Determination of the pressure that gives W3Si5Ge (Fmm2) a specified change in volume per atom

Calculations with PBEsol in the unnamed code are used to find the pressure that brings the change in volume per atom of W3Si5Ge (Fmm2) to −1.0 % within 0.1 %. Only the following settings can be evaluated: 2.5, 5, 7.5 and 10 GPa.

The first run, at 10 GPa, gives −4.0 %. The opening run was placed at the end of the range and returned a value below the target. This leaves candidate settings on one side only. The run at 5 GPa follows and yields −2.1 %. A linear estimate from the last two runs places the target near 2.1 GPa. The run is therefore made at 2.5 GPa, the closest available setting, and gives −1.1 %. This meets the tolerance, and the search is complete after three runs.